Among 9 crystals that contain selenium, we look for one with a mean nearest-neighbour distance of 1.830 Å within 0.010 Å. PET-MAD-S 1.6 calculations in UPET handle one candidate after the other.

The table below lists the mean atomic mass of each candidate, which is already known.

```
candidate	structure	mean atomic mass (u)
PdPt2Se3	Cmc2_1	122.2
Hg5Te2Se2S	R3m	144.8
Cu6TeSe5	P3m1	75.3
SnPb2SeS2	Imm2	112.7
AgSe	zinc blende	93.4
Ba2ZrTiSe6	Pmm2	88.8
Al3InCd2Se8	C2	75.2
ZnSe	P6_422	72.2
ZnSe2C2	Pc	49.5
```

Earlier results for crystals that contain selenium show that those with a higher mean atomic mass mostly have a larger mean nearest-neighbour distance. This guides the choice among the candidates.

Ba2ZrTiSe6 comes first and gives a mean nearest-neighbour distance of 2.728 Å.

To bring the value down, the next candidate is ZnSe2C2, with a lower mean atomic mass of 49.5 u. It gives 1.833 Å.

The result falls within the tolerance of the target, so this crystal is the one sought, found after two runs.